The aim here is to find the biaxial strain in the (100) plane at which the effective hole mass of W2Se3S (Cm) comes to 1.026 mₑ, within 0.020 mₑ. Each step is an r2SCAN+rVV10 calculation run in VASP 6.6.1. Calculations are available only at -3, -1.5, 0, +1.5 and +3 %, so the answer has to be one of these settings.

A first calculation at 0 % yields 0.808 mₑ. The value is below the target. With only one point we cannot tell the direction, so we try -1.5 % as well, which gives 0.902 mₑ. The linear estimate from the last two runs is about -3.5 %. The nearest setting we can use is -3 %, giving 1.025 mₑ. We have thus reached 1.026 mₑ within the tolerance, and the search finishes here.